Using PBE in GPAW 26.7.0, I searched for the biaxial strain in the (100) plane at which the strain normal to the plane of SiGeN2O (P2_1) equals −0.6 %, within a tolerance of 0.1 %. The calculations can only be carried out at -2, -1, +1 and +2 %, so the answer is limited to these settings.

The calculation at +2 %, the first of the series, gave −1.1 %. It is known that a crystal that is stretched in a plane usually gets thinner across it. As the value was too low, the next run used −1 %, and the result was 0.5 %. Drawing a straight line through the last two results, one arrives at about +1.1 %. The closest setting available is +1 %, and it gave −0.6 %. As this is within the tolerance, no further runs were needed. The search took three runs in total.

The following table summarises each run in turn, from first to last.

```
strain (%)  normal strain (%)
2                        −1.1
−1                        0.5
1                        −0.6
```